We searched for the shear strain between [001] and [110] at which the band gap of Si3N4 (I-43d) equals 4.546 eV to within 0.010 eV. All runs used r2SCAN+D4 as implemented in VASP. Calculations are available only at 0, +1.12, +2.25 and +3.38 %.

We started at 0 % and obtained 4.762 eV. The search began at an extreme setting. That run gave a value above the target. All remaining candidates therefore lie on one side. The next run, at +1.12 %, gives 4.703 eV. Drawing a straight line through the last two results gives about +4.1 % for the target. The closest setting available, +3.38 %, gave 4.549 eV. This meets the tolerance. In total, the search required three runs.